The effective electron mass of crystals that contain calcium: a targeted search

This page records a search among 12 crystals that contain calcium for an effective electron mass of 0.569 mₑ (tolerance 0.020 mₑ). Each candidate was calculated individually with PBEsol as implemented in FLEUR MaX-R8.1. Before these calculations, all structures were relaxed with r2SCAN. Earlier calculations provide the band gap for every candidate, as given in the following table.

| candidate | structure | band gap (eV) |
|---|---|---|
| SrCa2As2 | P-3m1 | 1.5 |
| CaSiF6 | Fm-3m | 7.5 |
| CaMgS2 | P4/mmm | 2.1 |
| Ca6Si2SO | C2/m | 0.6 |
| Ca2MgO3 | P-3m1 | 3.9 |
| Ca2NF | P-3m1 | 1.6 |
| Ca2PF | P-3m1 | 0.4 |
| CaSe | rock salt | 2.0 |
| CsCaBr3 | cubic perovskite | 4.3 |
| CaIn2O4 | spinel | 2.1 |
| SrCaO2 | R-3m | 3.3 |
| Ca3Mg3N4 | C2 | 0.7 |

Among crystals that contain calcium, a larger band gap has in earlier results mostly gone together with a larger effective electron mass, and the search makes use of this.

For CaIn2O4, the first candidate, the calculated effective electron mass is 0.300 mₑ. As the result falls short of the target, the search moves to a larger band gap. The next candidate, Ca2MgO3 (3.9 eV), yields 0.666 mₑ. The last two results define a straight line. It reaches the target at a band gap of about 3.4 eV. Among those left, SrCaO2 is closest, at 3.3 eV, and gives 0.533 mₑ. No untried candidate has a band gap in the range from 3.3 eV to 3.9 eV, which is where the results so far and the guiding rule place the wanted crystal. The search therefore stops here. The nearest value obtained was 0.533 mₑ, for SrCaO2.